A search was made for the strain along [100] under uniaxial stress that brought the density of TiAg (P4/nmm) to 7.75 g/cm³, within 0.01 g/cm³, using calculations with PBEsol in VASP. The calculations were restricted to -1.5, -0.75, 0, +0.75 and +1.5 %, and no other settings were available.

A first calculation was carried out at -1.5 % and gave 7.85 g/cm³. The current value was too high, and because stretching a crystal usually lowers its density, the search turned to the side this implied. At -0.75 % the result was 7.83 g/cm³.

Drawing a straight line through the two most recent results gave an estimate of about +2.25 %. At +1.5 %, the nearest setting available, the value was 7.75 g/cm³. The search was completed at +1.5 %, where the value of 7.75 g/cm³ met the target.